**A target formation energy among crystals of space group P-4m2**

Which of 13 crystals of space group P-4m2 has a formation energy of -0.54 eV/atom, within 0.10 eV/atom? We calculate the formation energy for one candidate at a time, with optB88-vdW in SIESTA. Earlier work gives us the volume per atom for all candidates. The table collects them.

| candidate | volume per atom (Å³) |
|---|---|
| GaAlP2 | 21.22 |
| NbInO4 | 11.65 |
| Mn3SnN | 12.42 |
| Mn3SnO | 14.50 |
| Mn3SnC | 12.42 |
| GaBP2 | 16.29 |
| Si3Sn | 24.48 |
| NbGaO4 | 10.60 |
| SiGe2Sn | 26.29 |
| GaInP2 | 23.91 |
| YNbO4 | 11.68 |
| B2PN | 8.95 |
| NbAlO4 | 10.09 |

For crystals of space group P-4m2, earlier results link the two properties: when the volume per atom is larger, the formation energy is mostly higher. We choose candidates with this in mind.

1. First we calculate NbAlO4. We get -2.98 eV/atom.
2. The value falls short. We choose GaAlP2, whose volume per atom of 21.22 Å³ is larger. The calculation yields -0.59 eV/atom.

This is the crystal we are looking for, so the search ends.